Our aim is a minimum direct gap of 0.73 eV for WMoTe2SeS (P3m1), within 0.01 eV, by choosing the biaxial strain in the (0001) plane. We find the right setting through PBEsol calculations done with PySCF 2.15.1. The crystal structures used here had been relaxed beforehand with rev-vdW-DF2. For this question, results are available only for 0, +0.5, +1 and +1.5 %.

A first run at 0 % gives a value of 0.82 eV. Too high at the first, end-of-range setting. That leaves settings on one side only. The next, +1 %, gives 0.73 eV. That lies close enough to the target of 0.73 eV, and the search is complete after two runs.